At which share of Hf replaced by Zr does the volume per atom of SrHfO3 (I4/mcm) come to 14.010 Å³, within 0.010 Å³? This is answered by PBE calculations carried out in SIESTA 5.4.2. Results can be obtained at 0, 25, 50, 75 and 100 % and at no intermediate or additional settings.

A first run is made at 100 %, giving 14.185 Å³. A result above the target was obtained at the very first setting, which lay at one end of the range. Only one direction was therefore left open, and 75 % was run next, giving 14.131 Å³. Linear estimation from the last two runs gives about 19 %. The run is made at 25 %, the closest available, with the result 14.016 Å³. With this, 14.010 Å³ is matched within the tolerance after three runs, and the search is closed.